For ScAg (CsCl type), the share of Ag replaced by Cu is sought at which the Poisson's ratio equals 0.3213 to within 0.0030. The runs were made in UPET with PET-OMAD-S. Calculations can be carried out only at the following settings: 0, 25, 75 and 100 %.

A first run was made at 75 %, giving 0.3131. The result is too low. Since one run does not show which way to go, a second run was made at 25 %, giving 0.3277. With 25 %, the closest result of 0.3277 is obtained, but it is not within the tolerance. The target of 0.3213 is enclosed by the results for the neighbouring settings 25 % and 75 %. If a straight line is drawn between these two results, the target is reached at about 47 %.